On the pressure required for a prescribed lattice parameter a of W2SeS3 (P3m1)

The target is a lattice parameter a of 3.1583 Å for W2SeS3 (P3m1), within 0.0020 Å. The corresponding pressure is located by a sequence of PBE+D3(BJ) calculations in GPAW. Only the settings 0, 1.5, 3 and 4.5 GPa are accessible to the calculations.

At 1.5 GPa, the first calculation yields 3.1694 Å. The current value is too high. It is known that pressure usually shortens the lattice parameters. The search therefore moves to 4.5 GPa, which yields 3.1452 Å. A straight line through the last two runs reaches the target at about 2.9 GPa. The nearest available setting, 3 GPa, gives 3.1570 Å. The result is within the tolerance, so the search is complete after three runs.